Among 9 crystals that contain aluminium, I searched for one with a minimum direct gap of 1.538 eV, within 0.090 eV. The calculations used PBEsol+D3 in SIESTA 5.4.2, one candidate per run. I took structures that had already been relaxed with PBE.

Below is the mean atomic mass of each candidate, known before the search.

\begin{tabular}{lr}
\hline
candidate & mean atomic mass (u) \\
\hline
MgAl4CdO8 (F-43m) & 27 \\
Al2GaPN2 (P2\_1) & 30 \\
GaAlSb2 (R3m) & 85 \\
LaAlO3 (cubic perovskite) & 43 \\
LaAlO3 (R-3c) & 43 \\
AlGa2N3 (Cm) & 35 \\
Al3Ga2As2P3 (R3m) & 46 \\
AlGaO3 (R3c) & 29 \\
AlGa3P4 (Amm2) & 45 \\
\hline
\end{tabular}

I went by a trend seen in earlier results for crystals that contain aluminium. Those with a higher mean atomic mass mostly have a smaller minimum direct gap.

The first candidate is Al3Ga2As2P3. Its minimum direct gap comes out as 1.263 eV. The result is below the target. I moved to a crystal with a lower mean atomic mass, LaAlO3 (R-3c) with 43 u. It comes out at 3.997 eV. That is too high. So the next candidate has a higher mean atomic mass: AlGa3P4, at 45 u. It gives 1.563 eV. That matches the target of 1.538 eV. The search ends with this crystal, after three runs.